At which biaxial strain in the (001) plane does the effective electron mass of Ta3Al3N8 (Pm) come to 0.93 mₑ, within 0.01 mₑ? I used PBEsol calculations in CP2K 2026.2 to find out. My runs can be set up at -1.5, -0.75, 0, +0.75 and +1.5 % and nowhere else.

My first run was at 0 %, and the result is 0.96 mₑ. This is above the target. To learn which way to go, I made a second run at -1.5 % and obtained 0.90 mₑ. A straight line through the two latest runs points to about -0.75 %. The nearest available setting is -0.75 %, where I obtained 0.93 mₑ. The result meets the target of 0.93 mₑ within the tolerance, so the search ends after three runs.